Calculations with PET-OMat-S in UPET are used to find out which shear strain between [0001] and [11-20] brings the mean nearest-neighbour distance of LaNi5 (P6/mmm) to 2.498 Å, to within 0.001 Å. It should be kept in mind that runs are possible only at 0, +1.12, +2.25 and +3.38 %.

The value at 0 %, the first setting tried, is 2.520 Å. Since the first result was too high and it came from the setting at the very end of the range, the search had to move in the only direction left. This led to +1.12 %, which gave 2.513 Å. Drawing a straight line through the last two results puts the target at about +3.5 %. The closest available setting is +3.38 %, and there the value is 2.498 Å. This is within the tolerance of the target, so the search ends here.